The biaxial strain in the (010) plane at which InAuO3 (C2/c) attains a chosen density

Here the question is at which biaxial strain in the (010) plane the density of InAuO3 (C2/c) comes to 8.47 g/cm³ (within 0.02 g/cm³). Calculations with PBE in GPAW provide the answer. Runs are available at -3, -2, -1 and 0 % and at no other settings.

At 0 %, the starting point, the result is 8.34 g/cm³.

The value so far is too low. Since stretching a crystal usually lowers its density, the next run moved to -2 %, which gave 8.60 g/cm³.

A straight line through the last two runs reaches the target at about -1.0 %. The nearest available setting is -1 %, which gives 8.47 g/cm³.

This is close enough to 8.47 g/cm³ to satisfy the tolerance, and the search stops at this point.